Determination of the biaxial strain in the (111) plane at which YZn (CsCl type) attains a given strain normal to the plane

The question to be answered is at which biaxial strain in the (111) plane the strain normal to the plane of YZn (CsCl type) reaches -1.02 %, within 0.10 %. It is answered by calculations with PBE in CP2K. Calculations can be carried out at the following settings only: -2, -1, +1 and +2 %.

The first run, at -1 %, gives 0.58 %. It is known that a crystal that is stretched in a plane usually gets thinner across it. With the current value too high, the setting is therefore moved to +1 %, and -0.52 % is obtained. A straight line through the last two runs reaches the target at about +1.9 %. The nearest available setting is +2 %, which gives -1.00 %. The result agrees with the target within the tolerance, so the search is stopped after three runs.